At what pressure does the lattice parameter c of WSi2 (I4/mmm) come to 7.760 Å? A result within 0.007 Å is accepted, and each run is made with PBEsol in GPAW. The settings at which a calculation may be performed are restricted to 0, 4, 8, 12 and 16 GPa.

A first run is made at 12 GPa, and a value of 7.725 Å is obtained. It is known that pressure usually shortens the lattice parameters. With the current value too low, the setting is therefore moved to 4 GPa, and 7.791 Å is obtained. From a linear estimate based on the last two results, the target should be reached near 7.8 GPa. The run is therefore made at 8 GPa, the closest setting available, and 7.757 Å is obtained. This is within the tolerance, and the search is ended.